Which of 11 boron interstitials has a defect formation energy of 3.25 eV, within 0.10 eV, is determined by calculating the defect formation energy for one candidate at a time with PET-OMAD-S in UPET 0.3.1.

The maximum shift of a host atom of each candidate is known from earlier calculations and is listed below.

| candidate | crystal structure | defect | max. shift of a host atom (Å) |
|---|---|---|---|
| SiP2 | Pa-3 | B interstitial, cell of 25 atoms | 0.804 |
| In3Ni2 | P-3m1 | B interstitial, cell of 31 atoms | 0.336 |
| Al12Mo | Im-3 | B interstitial, cell of 27 atoms | 0.188 |
| Ti | fcc | B interstitial, cell of 28 atoms | 0.123 |
| Hf5CN4 | R-3m | B interstitial, cell of 31 atoms | 1.433 |
| NbAl2Ru3 | Cmmm | B interstitial, cell of 25 atoms | 0.445 |
| Zr2InC | P6_3/mmc | B interstitial, cell of 33 atoms | 0.144 |
| ZrCuSi2 | P4/nmm | B interstitial, −1% biaxial strain in the (001) plane, cell of 33 atoms | 0.353 |
| TaAs | WC type | B interstitial, cell of 37 atoms | 0.177 |
| HfTi2CN2 | P3m1 | B interstitial, cell of 25 atoms | 0.500 |
| Ti2NO | R-3m | B interstitial, cell of 29 atoms | 1.458 |

Earlier results for boron interstitials show that those with a larger maximum shift of a host atom mostly have a higher defect formation energy. For boron interstitials, this is used to guide the choice.

For the B interstitial in SiP2, the first candidate, a defect formation energy of 1.22 eV is obtained. As the last value lies below the target, the B interstitial in Ti2NO, with a larger maximum shift of a host atom of 1.458 Å, follows. It yields 3.34 eV. A value of 3.34 eV is obtained for the B interstitial in Ti2NO, within the tolerance of the target, and the search is ended.